The target is a volume per atom of 39.1 Å³, with a tolerance of 0.9 Å³, and the candidates are 11 crystals that contain yttrium. Their volume per atom is calculated one by one with PBE in VASP.

The known values of the mean atomic mass for the candidates are collected in the following table.

```
candidate  structure  mean atomic mass (u)
Tb3YPb         P-6m2                154.58
GdY2O2        P6/mmm                 73.41
Y3NbO2        P4/mmm                 65.27
Y4I            P-43m                 96.50
Y5ZnTl2Sn     P4/mmm                115.26
Y2GeS         I4/mmm                 70.63
Y2CdO4          P3m1                 50.60
KY3Hg         P4/mmm                101.28
LuY2N3         P-4m2                 65.80
YNbN3         P4/mbm                 44.77
Tb2Y2H        I4/mmm                 99.34
```

Earlier results suggest a useful rule for crystals that contain yttrium: where the mean atomic mass is higher, the volume per atom is mostly larger as well. The search followed this rule in choosing candidates. Starting with Y3NbO2, the calculated volume per atom is 17.0 Å³. Since the result lies below the target, the next candidate should have a higher mean atomic mass. This is KY3Hg, with 101.28 u, and its calculation gives 51.6 Å³. By a linear estimate from the last two runs, the target lies at a mean atomic mass of about 88.27 u. The calculation for the nearest remaining candidate, Y4I with 96.50 u, gives 39.6 Å³. This crystal therefore meets the target of 39.1 Å³, and no further candidates need to be examined.